The question addressed here is which share of Cd replaced by Zn gives Cd5SeS4 (Imm2) a volume per atom of 20.8 Å³, to within 0.3 Å³. Runs are carried out with PBEsol in VASP 6.6.1. Calculations can be run only at the following settings: 0, 20, 60, 80 and 100 %.

At 20 %, the starting point, the result is 24.2 Å³.

That is too high, but which way to go is not yet known from one run. A trial at 0 % gives 25.5 Å³.

The last two points, joined by a straight line, meet the target at around 72 %. Taking the nearest available setting, 80 %, the result is 20.9 Å³.

The search therefore stops at 80 %, where the value of 20.9 Å³ meets the target of 20.8 Å³. In all, three runs were needed.